**Screening crystals of space group Pm-3m for a set transverse speed of sound**

The task: find, among 8 crystals of space group Pm-3m, a crystal whose transverse speed of sound comes within 0.1 km/s of 2.6 km/s. UPET computes one candidate after the other with PET-OMAD-S. From earlier calculations, the volume per atom of each candidate is known. The values are as follows.

| candidate | volume per atom (Å³) |
|---|---|
| Zr3HfCN3 | 11.90 |
| Ti3NbC4 | 10.19 |
| ZrNb3C4 | 11.39 |
| CsLi3F4 | 16.32 |
| Y4BiAs3 | 25.53 |
| La4PS3 | 25.12 |
| Mg8GePb3 | 25.22 |
| NaLi3Br4 | 21.61 |

Among crystals of space group Pm-3m, a larger volume per atom mostly goes with a lower transverse speed of sound, according to earlier results. The search uses this to pick its next candidate.

The search starts with ZrNb3C4. Its transverse speed of sound is 4.4 km/s. That is too high, so we pick a crystal with a larger volume per atom: NaLi3Br4, with 21.61 Å³. It gives 2.2 km/s. To raise the value, we try CsLi3F4, with a volume per atom of 16.32 Å³, which is smaller. It returns 2.6 km/s. This is the crystal the search is after, found after three runs.